Target: a volume per atom of 11.046 Å³ for CoNiCu (P3m1), to within 0.006 Å³, by varying the strain along [1-100] under uniaxial stress. Calculations were done with PET-OMat-S in UPET 0.3.1. We can carry out calculations at -3, -2, -1 and 0 %, and at no other settings.

We started at 0 %, which gives 11.130 Å³. At this stage the value is too high. Given that stretching a crystal usually gives it more volume, the next setting is -1 %, at 11.088 Å³. Drawing a straight line through the last two results suggests about -2.0 %. The nearest setting we can use is -2 %, giving 11.049 Å³. That meets the tolerance, and the search finishes after three runs.

All runs are collected in the following table, in the order in which they were performed.

| strain (%) | volume per atom (Å³) |
|---|---|
| 0 | 11.130 |
| -1 | 11.088 |
| -2 | 11.049 |